The aim is to find the biaxial strain in the (001) plane at which the in-plane stress of B3Sb2As (Imm2) reaches 3.45 GPa, within 0.40 GPa. Calculations with LDA in CP2K are used to answer this. Calculations are available only at -1.5, -0.75, +0.75 and +1.5 %, so the question can be answered only for these settings.

Starting at -0.75 %, the calculation returns -1.96 GPa. As the result is too low and more stretching needs more tensile stress, the search moves to +1.5 %. That run gives 3.60 GPa. Since the target of 3.45 GPa is met within the tolerance, the search stops here. By interpolation between the runs, the value of exactly 3.45 GPa corresponds to about +1.439 %.